We search 13 crystals of space group P4/mmm that contain chlorine for one with a density of 4.012 g/cm³ to within 0.080 g/cm³, computing each candidate in turn with r2SCAN+D3(BJ) in VASP 6.6.1. The mean atomic mass of each candidate is already known and listed below.

```
candidate   mean atomic mass (u)
CsPbBr2Cl                    107
CsNaICl                       80
Na2CdCl2F2                    38
Cs2CaH2Cl2                    54
K2CdCl2F2                     43
CsPbBrCl2                     98
CaAg2H2Cl2                    47
Rb2CdCl2F2                    56
Rb2CaH2Cl2                    41
Na2CaH2Cl2                    23
LiAgCl2                       46
Cs2CdCl2F2                    70
NaAgICl                       73
```

Guided by earlier results for crystals of space group P4/mmm that contain chlorine, in which the density is mostly higher where the mean atomic mass is higher, the search proceeds accordingly. The first candidate is NaAgICl, with a density of 4.706 g/cm³. To lower the result, the search moves to a lower mean atomic mass with Cs2CaH2Cl2 (54 u), which gives 2.902 g/cm³. A linear estimate from the last two results places the target near a mean atomic mass of 66 u. The closest remaining candidate, Cs2CdCl2F2 at 70 u, yields 4.091 g/cm³. With the target of 4.012 g/cm³ met, this crystal is the one sought, found after three runs.